### Finding the share of Se replaced by S that gives SnPbSe2 (P4/mmm) a target lattice parameter c

We search for the share of Se replaced by S at which the lattice parameter c of SnPbSe2 (P4/mmm) reaches 5.9861 Å within 0.0100 Å, computing each run with PBEsol in GPAW. Runs are possible only at 0, 25, 50, 75 and 100 %, and the search therefore stays within this set.

At 0 %, the first calculation yields 6.0294 Å. An extreme setting opens the search, and its result exceeds the target. The remaining candidates therefore all lie on one side. The protocol now runs 50 % and records 5.9246 Å.

From a linear estimate through the last two points, the target lies at about 21 %. At the nearest setting, 25 %, we find 5.9833 Å. That meets the tolerance, so no further run is needed.

The table that follows gives the complete list of runs, ordered as we perform them.

```
share replaced (%)   c (Å)
0                   6.0294
50                  5.9246
25                  5.9833
```